# How I found the biaxial strain in the (0001) plane for a chosen volume per atom in Co4Si3Ge (R3)

Here the goal is a volume per atom of 11.229 Å³ for Co4Si3Ge (R3), to within 0.020 Å³, by adjusting the biaxial strain in the (0001) plane. I did the calculations with PBE in GPAW. Runs are only possible at -1.5, -0.75, 0, +0.75 and +1.5 %, so I'll stick to those.

At 0 % the first calculation gives 11.329 Å³. The result so far is too high, and stretching a crystal usually gives it more volume. That points to −1.5 %, and the run there gave 11.126 Å³. A linear estimate from the last two runs gives roughly −0.74 %, so the next run was at −0.75 %, the closest I can do, with 11.225 Å³. That is within the tolerance, so I stopped there.